Here the question is at what biaxial strain in the (001) plane the volume per atom of GeO2 (rutile) comes to 9.544 Å³ within 0.010 Å³, and it is answered by PET-OMAD-S calculations run in UPET 0.3.1. At -0.5, 0, +0.5 and +1 %, and at no other setting, runs could be performed.

The first run, at 0 %, gives 9.418 Å³. The value obtained so far is too low. Since stretching a crystal usually gives it more volume, the next run uses +1 %, which gives 9.550 Å³. That is close enough to 9.544 Å³, and the search concludes after two runs.